At which pressure does the product of resistivity and mean free path of TiFe (CsCl type) reach 20.49 ×10⁻¹⁶ Ω m², within 0.09 ×10⁻¹⁶ Ω m²? Calculations with PBE in GPAW can answer this. Runs were possible at a fixed set of settings only. These were 0, 2, 4 and 8 GPa.

We start at 0 GPa. The result is 21.44 ×10⁻¹⁶ Ω m².

The search began at an extreme setting. The result came out too high. Only settings on one side can bring it down, so 4 GPa is next. The new value is 20.46 ×10⁻¹⁶ Ω m². That meets the target of 20.49 ×10⁻¹⁶ Ω m², so the search is over.